Which pressure brings InSe (P6_3/mmc) to the set band gap

Goal: find the pressure at which the band gap of InSe (P6_3/mmc) reaches 0.48 eV, within 0.01 eV. Calculations with PBE+D3(BJ) in VASP answer this. The settings open to us are limited to 0, 0.5, 1, 1.5 and 2 GPa.

Starting at 0 GPa: 0.36 eV. Since the first run was at the end of the range and already came out too low, the search can move in one direction only. 1 GPa gives 0.41 eV. Drawing a straight line through the last two results puts the target near 2.40 GPa. Next run at 2 GPa, the nearest available, gives 0.48 eV. Target reached within the tolerance after three runs, so no further runs are needed.